A defect formation energy of 5.2 eV, within 0.1 eV, was sought among 10 niobium vacancies by calculating one candidate at a time with PBEsol in GPAW 26.7.0. The candidates are listed below together with their outward shift of the neighbours, as determined in earlier calculations.

| candidate | crystal structure | defect | mean outward shift of neighbours (Å) |
|---|---|---|---|
| TaNb2Al9 | Immm | Nb vacancy, cell of 35 atoms | −0.03 |
| Nb4Co4Sn3Pb | P-43m | Nb vacancy (site 1 of 2), cell of 23 atoms | 0.02 |
| YNbO4 | P2_1 | Nb vacancy, cell of 23 atoms | 0.39 |
| Nb2AsP | Cm | Nb vacancy (site 4 of 4), cell of 23 atoms | −0.05 |
| TaNb3C4 | P-6m2 | Nb vacancy (site 1 of 2), cell of 31 atoms | 0.05 |
| TaNb3P4 | Cm | Nb vacancy (site 1 of 3), cell of 23 atoms | −0.04 |
| NbSiAs | P4/nmm | Nb vacancy, cell of 23 atoms | −0.03 |
| NbAl3 | I4/mmm | Nb vacancy, cell of 35 atoms | −0.03 |
| NbC | rock salt | Nb vacancy, cell of 31 atoms | 0.01 |
| Nb3Ga2 | P4/mbm | Nb vacancy (4-fold site), cell of 29 atoms | −0.13 |

For niobium vacancies, earlier results indicate that the defect formation energy is mostly higher where the outward shift of the neighbours is larger. This was taken into account when the candidates were chosen.

First, the Nb vacancy in Nb4Co4Sn3Pb was calculated, yielding a defect formation energy of 4.3 eV. This result is too low, so a candidate with a larger outward shift of the neighbours was taken next: the Nb vacancy in TaNb3C4, with an outward shift of the neighbours of 0.05 Å. It gave 5.2 eV. The result matches the target of 5.2 eV, and the search among the crystals was ended.